The question here is which share of Br replaced by Cl gives CsPbBr3 (cubic perovskite) a mean nearest-neighbour distance of 3.2147 Å, within 0.0070 Å. It is answered by a series of r2SCAN calculations in VASP. Calculations are available only at the settings 0, 16.7, 50, 83.3 and 100 %.

A first calculation at 16.7 % gives a value of 3.1643 Å. This is too low. A single run does not show which way the setting should move, so a second run is made at 0 %. It gives 3.2136 Å. At 0 %, the value of 3.2136 Å lies within the tolerance, so 0 % is the answer. In total, two runs were needed.